This search looks for the biaxial strain in its plane at which the maximum zone-centre phonon frequency without LO shift of GaS (single layer) equals 344.0 cm⁻¹ within 1.0 cm⁻¹. Each run is a PET-OMat-S calculation in UPET 0.3.1. Runs are possible at 0, +1.2, +2.4 and +3.6 %, and at no settings outside this list.

Starting at +2.4 %, I get 329.3 cm⁻¹. This is too low. To learn which way to move, I run a second point at +3.6 %, which gives 322.3 cm⁻¹. From the last two runs, a linear estimate gives roughly -0.1 %. I use 0 %, as close as the settings allow, and get 344.6 cm⁻¹. The value is within the tolerance, which completes the search in three runs.